We look for a defect formation energy of 4.8 eV, within 0.4 eV, among 16 aluminium vacancies. Each candidate is calculated separately. The method is PBE, the unnamed program.

Below is the outward shift of the neighbours of each candidate, as found in earlier calculations.

| candidate | crystal structure | defect | mean outward shift of neighbours (Å) |
|---|---|---|---|
| Al3GaO6 | R3 | Al vacancy (site 3 of 3), cell of 69 atoms | 0.17 |
| Al4Cu3 | C2/m | Al vacancy (next to 7 Al and 5 Cu), cell of 34 atoms | -0.04 |
| GaAlP2 | Pmn2_1 | Al vacancy, cell of 31 atoms | -0.06 |
| AlGa3P4 | P-4m2 | Al vacancy, cell of 31 atoms | 0.01 |
| AlGaPN | Pmm2 | Al vacancy, cell of 31 atoms | 0.35 |
| Nb6AlSiC4 | P-6m2 | Al vacancy, cell of 47 atoms | -0.01 |
| AlGaIn2N4 | Pm | Al vacancy, cell of 31 atoms | 0.33 |
| Ti2AlN3 | C2/m | Al vacancy, cell of 35 atoms | 0.14 |
| Sc3AlN4 | C2/m | Al vacancy, cell of 31 atoms | 0.18 |
| Be2Al3GaO8 | Pm | Al vacancy (site 1 of 3), cell of 41 atoms | 0.14 |
| AlCu | C2/m | Al vacancy (next to 6 Al and 6 Cu), cell of 29 atoms | -0.06 |
| Sc2AlGaO6 | R3 | Al vacancy, cell of 39 atoms | 0.25 |
| Y2AlSi2 | Immm | Al vacancy, cell of 34 atoms | -0.05 |
| Al2Cu | antifluorite | Al vacancy, cell of 47 atoms | -0.01 |
| TiAl6Mo | C2/m | Al vacancy (next to 8 Al, 2 Mo and 2 Ti), cell of 23 atoms | -0.02 |
| Al5NiPt2Ru2 | P4mm | Al vacancy (next to 6 Al, 4 Pt and 4 Ru), cell of 39 atoms | -0.03 |

For aluminium vacancies, earlier results link outward shift of the neighbours and defect formation energy. Where the outward shift of the neighbours is larger, the defect formation energy is mostly higher too. This helps us pick candidates.

We begin with the Al vacancy in Al5NiPt2Ru2 and obtain 3.0 eV.

The result is too low. A crystal with a larger outward shift of the neighbours should help. We choose the Al vacancy in Nb6AlSiC4, at -0.01 Å, and get 2.8 eV.

Against the rule of thumb, the Al vacancy in Nb6AlSiC4 takes us away from the target. The outward shift of the neighbours is not the only factor. The search continues. To raise the result, a candidate with a larger outward shift of the neighbours is needed, and the Al vacancy in AlGa3P4 (0.01 Å) is calculated next, giving 4.6 eV.

The result is close enough to 4.8 eV, and the search stops here.